This search covers 11 crystals of space group P6/mmm. It seeks a density of 7.7 g/cm³ (tolerance 0.2 g/cm³) and calculates it with PBE in VASP for one candidate at a time. Each candidate's mean atomic mass is known beforehand, as listed below.

```
candidate  mean atomic mass (u)
Na2LuSi                      62
LaPSe4                       81
CrI                          89
Sc2Ta3O                     108
La4LuF3                      98
Si2P                         29
Be2CdS                       41
AlCo                         43
AgSn2                       115
NaCu2                        50
NbRe2                       155
```

Among crystals of space group P6/mmm, a higher mean atomic mass has mostly gone with a higher density in earlier results, and the choice follows this. First: Na2LuSi, with a density of 2.3 g/cm³. That is too low, so a crystal with a higher mean atomic mass is next: AgSn2, at 115 u. It gives 7.7 g/cm³. With this result the search is complete: this crystal meets 7.7 g/cm³.